At which biaxial strain in the (11-20) plane does the density of TaNbCN (P-6) come to 10.511 g/cm³, to within 0.020 g/cm³? We answer this question with PBE calculations in Quantum ESPRESSO 7.5. Only the settings -0.75, 0, +0.75 and +1.5 % may be used for runs. Intermediate values are not accessible.

The first run, at 0 %, gives 10.459 g/cm³. As the value found so far is too low and stretching a crystal usually lowers its density, the search continues with -0.75 %. The result at this setting is 10.554 g/cm³. We conclude that the target of 10.511 g/cm³ cannot be met with the available settings. It falls between the results for -0.75 % and 0 %, neighbours in the list, and both miss the tolerance. The closest result, 10.554 g/cm³, belongs to -0.75 %. A linear fit between the two points reaches the target at about -0.41 %.